Finding the pressure that gives Cs2AgBiBr6 (Fm-3m) a chosen density

Using VASP with MS2, we search for the pressure at which Cs2AgBiBr6 (Fm-3m) reaches a density of 5.026 g/cm³, within 0.050 g/cm³. Calculations are available only at the following settings: 0, 1.5, 3 and 6 GPa.

We start at 0 GPa and obtain 4.872 g/cm³. The value so far is too low. Since pressure raises the density, the next setting should lie on the side this indicates, so we try 3 GPa. It gives 5.350 g/cm³. A linear estimate from the last two runs puts the target at about 1.0 GPa. The nearest setting we can use is 1.5 GPa, and it gives 5.135 g/cm³. Since 0 GPa and 1.5 GPa are adjacent settings and their results bracket 5.026 g/cm³ without either being close enough, no setting satisfies the target. The best we can do is 1.5 GPa, which gives 5.135 g/cm³. A straight line through the two results crosses the target near 0.9 GPa.